# Finding the thickness of a hydrogen-capped film with (111) faces that gives C (diamond) a chosen minimum direct gap

For C (diamond), the question is which thickness of a hydrogen-capped film with (111) faces gives a minimum direct gap of 3.12 eV within 0.01 eV. It is answered with PBEsol calculations, run in FLEUR. Calculations can be run only at the settings 4.1, 8.2, 12.3 and 16.4 Å, so the answer has to be taken from among these values.

The search starts at 8.2 Å, with a result of 2.96 eV.

This lies below the target. To see which way the value moves, a second run is made at 4.1 Å, which gives 3.12 eV. This is close enough to the target to fall within the tolerance, and the search finishes with two runs.